The task is to pick from 11 films that contain zinc the one whose surface energy comes within 0.1 J/m² of 1.4 J/m². Calculations with PBEsol+D3(BJ) in SIESTA 5.4.2 are run for one candidate at a time. From earlier calculations we have the mean nearest-neighbour distance for each candidate. These values are shown below.

| candidate | crystal structure | film | mean nearest-neighbour distance (Å) |
|---|---|---|---|
| Zn2AsBr(11-20) | R3m | 8.1 Å | 2.40 |
| ZnCdSe2(11-20) | R3m | 8.3 Å | 2.47 |
| ZnSe(110) | zinc blende | 8.0 Å | 2.42 |
| ZnCdO2(100) | Pmn2_1 | 8.5 Å | 1.99 |
| ZnHgF4(100) | Cmmm | 10.5 Å | 2.08 |
| CdZnS2(11-20) | P3m1 | 7.9 Å | 2.34 |
| Mg4ZnO5(001) | Immm | 22.1 Å | 2.08 |
| Zn3SeS2(100) | Imm2 | 9.6 Å | 2.31 |
| Zn3Cd2S5(11-20) | R3m | 7.8 Å | 2.33 |
| ZnO(110) | rock salt | 6.0 Å | 2.02 |
| MgZnO2(11-20) | P3m1 | 9.8 Å | 1.93 |

For films that contain zinc, earlier results indicate that mean nearest-neighbour distance and surface energy mostly run against each other. A larger mean nearest-neighbour distance tends to mean a smaller value of surface energy, and we let this steer the search. The first candidate is Zn3Cd2S5(11-20), and its surface energy comes out as 0.7 J/m². This is too low, so we turn to a crystal with a smaller mean nearest-neighbour distance: ZnHgF4(100), whose mean nearest-neighbour distance is 2.08 Å. It gives 0.7 J/m². We are below the target and therefore move to a smaller mean nearest-neighbour distance. For MgZnO2(11-20), at 1.93 Å, we find 1.8 J/m². Joining the last two results by a straight line, we expect the target near a mean nearest-neighbour distance of 1.98 Å. The closest remaining candidate is ZnCdO2(100), at 1.99 Å, which yields 1.4 J/m². The result meets the condition, so this is the crystal sought, found after four runs.